Goal: a density of 4.376 g/cm³ (tolerance 0.010 g/cm³) for Ti3AlC2 (P6_3/mmc), by adjusting the biaxial strain in the (0001) plane. Method: PBEsol in VASP 6.6.1. I can only run calculations at the following settings: -1.5, -0.75, 0, +0.75 and +1.5 %.

I began with a run at 0 %, which gave 4.332 g/cm³.

So far the result is too low. It is known that stretching a crystal usually lowers its density. On that basis I continued with −1.5 %, which gave 4.432 g/cm³.

A straight line through the last two runs reaches the target at about −0.66 %. The nearest available setting is −0.75 %, which gave 4.381 g/cm³.

The result lies within the tolerance of the target, so no further runs are needed.